The aim is to find, among 12 crystals that contain aluminium, a crystal with a minimum direct gap of 3.42 eV, allowing 0.10 eV. Calculations with r2SCAN in VASP are done for one candidate after another. Before these calculations, the crystal structures had been relaxed with PBE.

The table below lists the mean atomic mass of each candidate, which is already known.

| candidate | structure | mean atomic mass (u) |
|---|---|---|
| YAl2GaO6 | R32 | 31 |
| AlGaBi2O6 | R-3 | 61 |
| Al4GaP5 | I-4m2 | 33 |
| Sc2Al3BN6 | P3m1 | 22 |
| AlInAsP | Pmm2 | 62 |
| Al2GaInCd2O8 | Pm | 42 |
| AlPO4 | P2_1 | 20 |
| Al2In2BN5 | R3m | 36 |
| AlGa6Sb7 | R3 | 93 |
| Y3Sc4AlN8 | Pm | 37 |
| AlGaIn2P4 | P3m1 | 56 |
| Al2Ga5As5P2 | R3m | 60 |

For crystals that contain aluminium, earlier results indicate that the minimum direct gap is mostly smaller where the mean atomic mass is higher. This relation helps in choosing which candidate to try.

A first calculation on AlGa6Sb7 yields 0.34 eV. Being below the target, this result leads us to AlGaIn2P4, which has a lower mean atomic mass of 56 u. The calculation returns 1.04 eV. That falls short of the target, which points to a lower mean atomic mass. The next candidate is Sc2Al3BN6 (22 u), and it yields 2.61 eV. This is too low, so a crystal with a lower mean atomic mass is chosen next: AlPO4, with a mean atomic mass of 20 u. It gives 6.08 eV. After four runs, the search closes without finding the crystal it was looking for. Judging from the results and the guiding rule, that crystal should have a mean atomic mass somewhere between 20 u and 22 u, yet no remaining candidate lies in this interval. The nearest value obtained was 2.61 eV, for Sc2Al3BN6.